**Target density of Ge2SnAs (Pmm2) and the pressure that yields it**

Calculations with PBEsol in VASP determine at which pressure the density of Ge2SnAs (Pmm2) comes to 7.09 g/cm³ within 0.03 g/cm³. The available settings are limited to 0, 2, 4 and 8 GPa.

At 0 GPa, the first calculation yields 6.74 g/cm³.
So far the result is too low. From physics, pressure raises the density. This points to 4 GPa, and the run gives 7.07 g/cm³.
This satisfies the tolerance, and the search concludes.